In this example we search 9 crystals that contain zinc for one with an effective electron mass of 0.06 mₑ, within 0.01 mₑ. Each candidate's effective electron mass is calculated in turn with PBEsol+D3 in SIESTA. The crystal structures used here had already been relaxed with r2SCAN, which is a different method.

Earlier calculations provide the following values of the minimum direct gap for the candidates.

```json
[
  {"candidate": "Zn3Hg2SeS4 (R3m)", "minimum direct gap (eV)": 0.4},
  {"candidate": "Zn5HgTe6 (Cm)", "minimum direct gap (eV)": 0.9},
  {"candidate": "Zn3CdHgSe5 (Imm2)", "minimum direct gap (eV)": 0.6},
  {"candidate": "Zn2SeS (R3m)", "minimum direct gap (eV)": 1.6},
  {"candidate": "Zn2SeS (P3m1)", "minimum direct gap (eV)": 1.7},
  {"candidate": "ZnSnO2 (Pmmn)", "minimum direct gap (eV)": 1.0},
  {"candidate": "MgZnO2 (Cm)", "minimum direct gap (eV)": 1.9},
  {"candidate": "MgZn3O4 (Pm)", "minimum direct gap (eV)": 1.3},
  {"candidate": "Zn2Ge2N3Cl3 (R3)", "minimum direct gap (eV)": 1.1}
]
```

A helpful pattern from earlier results on crystals that contain zinc is that a larger minimum direct gap usually comes with a larger effective electron mass. We follow it when choosing.

1. We start with Zn2SeS (P3m1), whose effective electron mass comes out as 0.14 mₑ.
2. Since the value is too high, we look for a smaller minimum direct gap. Zn2Ge2N3Cl3 has 1.1 eV, and its result is 0.21 mₑ.
3. Against the rule of thumb, Zn2Ge2N3Cl3 takes us further from the target. This shows that minimum direct gap is not the only thing that matters, but we continue. Since the value is too high, we look for a smaller minimum direct gap. Zn3CdHgSe5 has 0.6 eV, and its result is 0.06 mₑ.

That falls within the tolerance, so the search among the crystals is complete.